Which of 11 crystals that contain hafnium has a formation energy of -0.415 eV/atom, within 0.090 eV/atom? We calculate the formation energy for one candidate at a time with PBEsol in VASP. Earlier calculations provide the mean nearest-neighbour distance for all candidates, as listed here.

| candidate | mean nearest-neighbour distance (Å) |
|---|---|
| Ca2HfRuO6 (I4/m) | 2.07 |
| CaHfTiPbO6 (Pm) | 2.02 |
| HfCdSeO2 (P4/mmm) | 2.32 |
| ZrHfN2O (I4mm) | 2.02 |
| HfRuSnPbO6 (F-43m) | 2.14 |
| HfNbSiGe (Pmm2) | 2.64 |
| Hf2TiVO8 (P-4m2) | 1.98 |
| ZrHfNO (R3m) | 2.22 |
| HfMo2N3 (P6_3/mmc) | 2.19 |
| HfSiS4 (I4_1/amd) | 2.20 |
| Y2Hf2O7 (C2/m) | 2.01 |

Among crystals that contain hafnium, a larger mean nearest-neighbour distance mostly goes with a higher formation energy. Earlier results show this, and the search uses it. We start with HfSiS4. It gives -1.056 eV/atom. This is too low. So a crystal with a larger mean nearest-neighbour distance is next: HfCdSeO2, with 2.32 Å. It gives -1.865 eV/atom. Against the rule of thumb, HfCdSeO2 moved away from the target. Other factors than mean nearest-neighbour distance matter too. We go on. Since the value falls short of the target, a candidate with a larger mean nearest-neighbour distance is chosen, namely HfNbSiGe (2.64 Å). The calculation yields -0.444 eV/atom. This is the crystal the search looked for.